Our question is simple to state: what biaxial strain in its plane brings the ionisation energy of BiSbTe3 (single layer) to 5.618 eV, to within 0.020 eV? Calculations with LDA in VASP will tell us. Runs are available at 0, +1.5, +3 and +6 % and at no other settings.

Starting at 0 %, the calculation returns 5.251 eV.
The value from the first run, made at the end of the range, is too low. The remaining settings all lie on one side, so +1.5 % comes next. It yields 5.356 eV.
From a linear estimate through the last two runs we get about +5.2 %, so we run at the nearest available setting, +6 %. It gives 5.630 eV.
This lies within the tolerance, so we are done.